Which of 14 films with (11-20) faces has an electron affinity of 3.8 eV, within 0.1 eV? The electron affinity is calculated with HSE06 in VASP, one candidate at a time. The crystal structures had been relaxed with LDA before these calculations.

Earlier calculations give the band gap of each candidate:

<table>
<tr><th>candidate</th><th>crystal structure</th><th>film</th><th>band gap (eV)</th></tr>
<tr><td>Zn2AsBr(11-20)</td><td>R3m</td><td>8.1 Å</td><td>2.108</td></tr>
<tr><td>InGaZnO4(11-20)</td><td>R3m</td><td>6.6 Å</td><td>3.290</td></tr>
<tr><td>Al3BAs4(11-20)</td><td>R3m</td><td>5.8 Å</td><td>0.497</td></tr>
<tr><td>Y2Ni2SiTe(11-20)</td><td>R3m</td><td>8.6 Å</td><td>0.405</td></tr>
<tr><td>Hg3TeS2(11-20)</td><td>P3m1</td><td>8.5 Å</td><td>1.448</td></tr>
<tr><td>Sr2CaF6(11-20)</td><td>P-3m1</td><td>7.9 Å</td><td>7.214</td></tr>
<tr><td>AlGa4As3P2(11-20)</td><td>R3m</td><td>7.8 Å</td><td>1.702</td></tr>
<tr><td>AlB3As2P2(11-20)</td><td>R3m</td><td>8.5 Å</td><td>1.115</td></tr>
<tr><td>Mg4Se3S(11-20)</td><td>R3m</td><td>6.2 Å</td><td>3.734</td></tr>
<tr><td>NaLuS2(11-20)</td><td>R-3m</td><td>3.8 Å</td><td>4.144</td></tr>
<tr><td>Ge2SnTe2Se(11-20)</td><td>P3m1</td><td>6.2 Å</td><td>0.605</td></tr>
<tr><td>GaAlAs2(11-20)</td><td>R3m</td><td>10.0 Å</td><td>1.356</td></tr>
<tr><td>Al2BiAs(11-20)</td><td>R3m</td><td>8.4 Å</td><td>1.208</td></tr>
<tr><td>Si(11-20)</td><td>P6_3/mmc</td><td>9.5 Å, H-capped</td><td>1.978</td></tr>
</table>

Earlier results for films with (11-20) faces show that those with a larger band gap mostly have a smaller electron affinity. This guides the choice of the next candidate.

1. The calculation for Al3BAs4(11-20), the first candidate, gives 4.5 eV.
2. The value exceeds the target. A crystal with a larger band gap is next, AlGa4As3P2(11-20) with 1.702 eV, and it gives 3.9 eV.

Its value matches the target of 3.8 eV within the tolerance, so this is the crystal we were looking for.